Selection among films with (001) faces by ionisation energy

A crystal with an ionisation energy of 5.267 eV within 0.100 eV is sought among 11 films with (001) faces. The calculations, performed one candidate at a time, employ r2SCAN in VASP. The geometries used here were obtained from an earlier relaxation with PBE. Earlier calculations provide the band gap for every candidate, as summarised in the following table.

| candidate | crystal structure | film | band gap (eV) |
|---|---|---|---|
| ScNbO4(001) | I4_1/a | 8.0 Å | 3.64 |
| SiGeO4(001) | P2/c | 9.3 Å | 3.80 |
| Ge(001) | P4_32_12 | 9.0 Å, H-capped | 1.60 |
| Si5Se2O8(001) | – | 9 Å, Se at the surface | 2.83 |
| GeSnO4(001) | P2/c | 7.6 Å | 1.24 |
| PbSe(001) | rock salt | 18.6 Å | 1.17 |
| PtSiS(001) | P2_13 | 11.7 Å | 0.73 |
| SnSe(001) | rock salt | 12.1 Å | 0.72 |
| MgTiN2(001) | Pnma | 10.7 Å | 1.50 |
| RuP4(001) | P-1 | 11.7 Å | 0.43 |
| Al4GeO8(001) | C2/m | 22.8 Å | 2.52 |

For films with (001) faces, prior data suggest that the band gap and the ionisation energy rise together: a larger band gap mostly coincides with a higher ionisation energy. This relation is used to guide the search.

The search starts with SiGeO4(001), which gives 7.875 eV. With the result too high, Ge(001) is selected for its smaller band gap (1.60 eV). Its calculated value is 5.316 eV. This crystal is therefore the one sought, and the search ends after two runs.